The task is to find the biaxial strain in the (001) plane at which Si2N2O (Cmc2_1) has an effective hole mass of 2.184 mₑ, to within 0.020 mₑ. Calculations with PBE, performed in VASP 6.6.1, provide the answer. Calculations can be carried out only at the following settings: -0.5, 0, +0.5 and +1 %.

The first run, at 0 %, gives 2.342 mₑ. This lies above the target. A second run at +0.5 % is needed to establish the direction, and it gives 2.181 mₑ. Since this is within the tolerance, the search is complete.